# The strain along [100] under uniaxial stress at which NbW2CN2 (Amm2) reaches a target volume per atom

The question was at which strain along [100] under uniaxial stress the volume per atom of NbW2CN2 (Amm2) comes to 10.261 Å³, within 0.008 Å³. We answered it with PBEsol calculations in SIESTA. Calculations are available only at -3, -2, -1 and 0 %.

A first calculation at -3 % yielded 10.210 Å³.

So far the result is too low. It is known that stretching a crystal usually gives it more volume. The search therefore moves to -2 %. There the value is 10.261 Å³. This lies within the tolerance of the target value. No further runs are needed.